At which biaxial strain in the (001) plane does the maximum zone-centre phonon frequency without LO shift of BP (zinc blende) come to 828.61 cm⁻¹, within 4.00 cm⁻¹? Calculations with PBEsol, carried out in VASP, are used to answer this. Only the settings -3, -1.5, 0, +1.5 and +3 % are available for the runs.

A first run is made at 0 %. It gives 809.80 cm⁻¹. The result lies below the target, and one run alone does not indicate the direction of change. A second run at -3 % gives 847.76 cm⁻¹. The straight line through the two most recent results meets the target at roughly -1.5 %. At -1.5 %, the nearest setting available, the result is 828.61 cm⁻¹. The target is thus met within the tolerance, and the search concludes after three runs.